# Finding the isotropic strain that gives BeSe (zinc blende) a chosen pressure

The question is this. At what isotropic strain does the pressure of BeSe (zinc blende) reach −5.96 GPa, within 0.30 GPa? We answer it with PBEsol calculations in the unnamed plane-wave code. Calculations can be run at -3, -2.5, -2, -1.5, -0.5, +0.5, +1.5, +2, +2.5 and +3 %, and at no other setting.

At −1.5 %, the starting point, the value is 3.93 GPa. The current value is too high. It is known that compressing the lattice raises the pressure. This points towards +1.5 %, which gives −3.26 GPa. From the last two runs, a linear estimate gives roughly +2.63 %. The closest setting we can use is +2.5 %. There the value is −5.10 GPa. A straight line through the last two runs reaches the target at about +2.97 %. The nearest setting available is +3 %. It gives −5.94 GPa. That lies within the tolerance. The search is complete after four runs.